The aim is the biaxial strain in the (001) plane giving WO3 (ReO3 type) a band gap of 0.600 eV, within 0.002 eV, found by PBE calculations in VASP. The computed data cover only the settings -2, -1, 0, +1 and +2 %.

The first run, at 0 %, gives 0.592 eV. This is too low, and the direction is not yet known, so a second run is made at -1 %, giving 0.596 eV. A linear estimate places the target at about -2.0 %. The run at the nearest setting, -2 %, yields 0.600 eV. The target of 0.600 eV is thus met within the tolerance.